Which strain along [100] under uniaxial stress gives SiGeO4 (C2) a band gap of 5.738 eV, within 0.020 eV? To find out, we ran HSE06@PBE calculations in GPAW at several settings. Structural relaxation had been done separately, with PBE, prior to the calculations reported here. The available settings for this search are -1.2, 0, +1.2 and +2.4 %, so the answer has to be taken from these alone.

At 0 %, the starting point, the result is 5.783 eV. Because the value lies above the target and the direction is not yet known, we add a run at -1.2 %. It yields 5.858 eV.

Based on a linear estimate through the last two runs, the target should lie at about +0.7 %. At +1.2 %, the nearest available setting, the result is 5.670 eV. The search ends without a setting inside the tolerance. The target of 5.738 eV falls between the results for 0 % and +1.2 %, which are adjacent among the available settings, yet both miss it. 0 % comes closest, with 5.783 eV. Interpolating linearly between the two gives an estimate of about +0.5 %.